### Searching among crystals of three elements for a target maximum zone-centre phonon frequency without LO shift

This part of the report searches 8 crystals of three elements for one with a maximum zone-centre phonon frequency without LO shift of 515.36 cm⁻¹, within 10.00 cm⁻¹, and the maximum zone-centre phonon frequency without LO shift of each candidate is calculated in turn with PBEsol in GPAW 26.7.0.

The table below gives the mean nearest-neighbour distance for each candidate, taken from earlier calculations.

```
candidate,structure,mean nearest-neighbour distance (Å)
MnZn2Au,P4/mmm,2.638
NbBiO4,Cmmm,2.032
MnAuSb,half-Heusler,2.748
NaCrSe2,R-3m,2.636
Al4SbAs3,P-43m,2.499
AgAu2N,P4/mmm,2.125
CoNiSi,half-Heusler,2.298
Cd2AgAu,Heusler,2.865
```

Previous results for crystals of three elements reveal a tendency for a larger mean nearest-neighbour distance to accompany a lower maximum zone-centre phonon frequency without LO shift, and the candidates were chosen with this in mind. The first calculation was done for Cd2AgAu, and the result is 133.17 cm⁻¹. Since the result is too low, I chose a crystal with a smaller mean nearest-neighbour distance next, namely CoNiSi (2.298 Å), and it gives 337.23 cm⁻¹. The result is too low, which points to a smaller mean nearest-neighbour distance. The next candidate is therefore NbBiO4, with a mean nearest-neighbour distance of 2.032 Å, and it gives 725.76 cm⁻¹. A linear estimate from the last two results places the target near a mean nearest-neighbour distance of 2.176 Å. Among the candidates left, AgAu2N is closest at 2.125 Å, and its result is 512.37 cm⁻¹. Since this result lies within the tolerance, this crystal is the one being looked for, and the search was complete after four runs.